Among 11 crystals that contain cobalt, we look for a net spin moment per atom of 0.871 μB, give or take 0.070 μB. The candidates are calculated one after another using PBEsol in GPAW 26.7.0. Structural relaxation was done in a separate step with PBE, ahead of these calculations.

Earlier calculations give the density of states near the Fermi level of each candidate, listed below.

```
candidate            DOS within 0.2 eV of the Fermi level (states/eV per atom)
LaCo2As2 (I4/mmm)                                                         0.62
YCoPb5 (P4/mmm)                                                           0.64
CoGe2TeO6 (Fm-3m)                                                         0.63
CaCoO2 (P4/mmm)                                                           0.74
YHfFe2Co2 (Imm2)                                                          0.93
Al3CoPtRu (P4mm)                                                          0.36
Fe2Co7Ni (P3m1)                                                           1.02
CoCu (NiAs type)                                                          1.03
Ti3Co3Si2Ge (P-62m)                                                       0.76
Fe3Co (Cmmm)                                                              0.85
CoNiPd2 (Cmmm)                                                            1.46
```

Earlier results give us a hint for crystals that contain cobalt. Those whose density of states near the Fermi level is higher mostly have a net spin moment per atom that is larger, so we pick candidates with that in mind.

The first candidate is CoCu, with a net spin moment per atom of 0.792 μB. Since the result is below the target, we pick a crystal with a higher density of states near the Fermi level, namely CoNiPd2 (1.46 states/eV per atom). It gives 0.845 μB. CoNiPd2 meets the target with 0.845 μB, after two runs.